## The Debye temperature of crystals that contain germanium: looking for a target value

Which of 17 crystals that contain germanium has a Debye temperature of 508 K, within 10 K? To find out, the Debye temperature was calculated for one candidate after another with SevenNet-l3i5 in SevenNet 0.13.0.

Earlier calculations give the mean nearest-neighbour distance for every candidate, as shown in the following table.

```
candidate	structure	mean nearest-neighbour distance (Å)
AgGeF6	P-1	1.87
NiRuSiGe	P2_1	2.39
NbGeC2	P3m1	2.04
ZrSi3Ge2C2	Pm	2.02
Si3GeSn2N8	Pm	1.80
HfZn2GeO6	R3	1.96
MgGe2O5	Cmcm	1.88
SiGeO4	Cmmm	1.82
ZrGeO3	cubic perovskite	2.24
HfGe2SnO8	P2	1.94
Os4Si3Ge	R3	2.42
Hf4SiGeN8	C2/m	2.02
In4Si2GeSnO14	Cm	1.81
Hf2Co4Si3Ge	Amm2	2.36
Mg4GeSn	P4/mmm	2.83
CoPt3Ge4	Pm	2.45
Fe2Si3Ge	I4mm	2.36
```

Earlier results for crystals that contain germanium show that those with a larger mean nearest-neighbour distance mostly have a lower Debye temperature, and this was used to guide the choice of candidates.

First, ZrGeO3 was calculated, and the result is 457 K. The result falls short of the target, so NbGeC2 was chosen for its smaller mean nearest-neighbour distance (2.04 Å). It gives 475 K. As this is too low, a crystal with a smaller mean nearest-neighbour distance was needed, and HfZn2GeO6, at 1.96 Å, gives 505 K. Since this is within the tolerance, the search ended here with the crystal that was being looked for, having needed three runs.